# Which share of Cu replaced by Au gives Mn3Cu3Sn2 (Amm2) the wanted maximum atomic spin moment

This search sought the share of Cu replaced by Au giving Mn3Cu3Sn2 (Amm2) a maximum atomic spin moment of 3.0 μB, within 0.1 μB. All runs used PBE with GPAW 26.7.0. Runs were possible only at 0, 33.3, 66.7 and 100 %.

The search started at 100 %, which gave 3.6 μB. The search opened at an extreme setting. The value there exceeded the target, so the next run moved inward to 66.7 %, which yielded 3.2 μB.

The result moved toward the target but fell short. A run further on, at 33.3 %, gave 3.0 μB. The result fell inside the tolerance, so no further runs were made. The search took three runs.